Search for a specific effective electron mass among crystals of two elements

Among 11 crystals of two elements, I looked for one with an effective electron mass of 0.480 mₑ (within 0.020 mₑ), calculating candidates one by one with LDA (VWN) in FLEUR. Before these calculations, the structures were relaxed with a different method, PBE+D3(BJ).

From earlier calculations, the band gap is already available for all candidates:

| candidate | band gap (eV) |
|---|---|
| MgI2 (CdI2 type) | 3.3 |
| VBr2 (CdI2 type) | 0.7 |
| WS2 (P6_3/mmc) | 0.8 |
| PI3 (R-3) | 1.9 |
| AsI3 (R-3) | 1.9 |
| MoS2 (P6_3/mmc) | 0.7 |
| MoS2 (R3m) | 0.7 |
| VCl2 (CdI2 type) | 0.7 |
| WS2 (R3m) | 0.8 |
| PbO (P4/nmm) | 1.2 |
| MoSe2 (R3m) | 0.7 |

Earlier results for crystals of two elements show that those with a larger band gap mostly have a smaller effective electron mass, and this is used to guide the choice of candidates.

The calculation for VCl2, the first candidate, gives 1.185 mₑ. The value is too high. Moving to a larger band gap, the next candidate was MgI2, with 3.3 eV, and it gave 0.455 mₑ. The value is too low. Moving to a smaller band gap, the next candidate was AsI3, with 1.9 eV, and it gave 0.446 mₑ. The result for AsI3 moved away from the target, against the rule of thumb, so the band gap is evidently not all that counts. Since the result is below the target, I chose a crystal with a smaller band gap, namely PbO (1.2 eV), which gave 0.314 mₑ. Contrary to the expected trend, PbO took the result further from the target. The band gap alone does not decide the outcome. Since the result is below the target, I chose a crystal with a smaller band gap, namely WS2 (P6_3/mmc) (0.8 eV), which gave 0.483 mₑ. That matches the target of 0.480 mₑ, so this crystal is the one looked for.